## Target volume per atom among crystals of four elements

The volume per atom was to come to 13.788 Å³, within 0.600 Å³, for one of 11 crystals of four elements. The candidates were calculated singly with PBE in Quantum ESPRESSO. The candidates, with their mean atomic mass as already known:

| candidate | structure | mean atomic mass (u) |
|---|---|---|
| YSc2Al2N5 | Cm | 30.3 |
| NbAlPb2O6 | Amm2 | 63.0 |
| Ba2CrSi2O8 | P4bm | 39.3 |
| MnFeCoNi5 | P4/mmm | 57.9 |
| Sr2CuWO6 | Fm-3m | 51.9 |
| GaIn3SbAs3 | R3m | 95.1 |
| Mg4Al6SO12 | I-43m | 21.0 |
| Ba2TaGaO6 | P4/mmm | 62.1 |
| NaLiNb2Se6 | R32 | 69.0 |
| La6AlInN2 | Fm-3m | 100.3 |
| Zr2TiTaSi4 | Pmm2 | 65.5 |

The candidates were ordered using earlier results for crystals of four elements: in those, a higher mean atomic mass mostly meant a larger volume per atom.

For Sr2CuWO6, the first candidate, the volume per atom came out as 12.787 Å³.

The result was too low. Next came MnFeCoNi5, with a higher mean atomic mass of 57.9 u, which gave 11.230 Å³.

Against the rule of thumb, MnFeCoNi5 took the result further from the target. The mean atomic mass was clearly not the only factor, and the search continued. Since the value fell short of the target, NaLiNb2Se6, with its higher mean atomic mass of 69.0 u, was taken next, giving 23.713 Å³.

Drawing a straight line through the last two results gave a mean atomic mass of about 60.2 u. Ba2TaGaO6, at 62.1 u, was closest among those left and gave 13.708 Å³.

This crystal met the target within the tolerance, so the search ended here.